Finding a given shear modulus among crystals that contain magnesium

The aim is to identify, among 11 crystals that contain magnesium, a crystal with a shear modulus of 27 GPa within 1 GPa, calculating the shear modulus of one candidate after another with SevenNet-l3i5 in SevenNet 0.13.0.

The table below lists the mean nearest-neighbour distance for each candidate, taken from earlier calculations.

| candidate | mean nearest-neighbour distance (Å) |
|---|---|
| MgScZnAl3O8 (R3m) | 1.9576 |
| MgZnCdS2O (Cmc2_1) | 2.2462 |
| MgZn2Se3 (P3m1) | 2.5024 |
| Mg3Cd2Te3Se2 (Cm) | 2.6947 |
| K2Mg2SbAs (Imma) | 3.0412 |
| Mg2ZnCdSe4 (C2/m) | 2.7390 |
| MgHgO2 (P3m1) | 2.0702 |
| MgGaN (P4/nmm) | 2.0400 |
| Mg2GeSnSe6 (R3) | 2.6274 |
| MgZn3Cd2O6 (Cm) | 2.0268 |
| Mg3AlGaO6 (R3m) | 1.9565 |

Within crystals that contain magnesium, previous results suggest that a larger mean nearest-neighbour distance usually comes with a lower shear modulus, so the mean nearest-neighbour distance serves as a guide.

The calculation for K2Mg2SbAs, the first candidate, yields a shear modulus of 12 GPa. As the result is too low, the search moves to a smaller mean nearest-neighbour distance and takes Mg2ZnCdSe4 (2.7390 Å), which comes out at 17 GPa. A linear estimate through the previous two points places the target at a mean nearest-neighbour distance near 2.1346 Å. Of the untried candidates, MgHgO2 with 2.0702 Å lies closest and comes out at 27 GPa. The value is close enough to the target of 27 GPa, so the search ends with this crystal.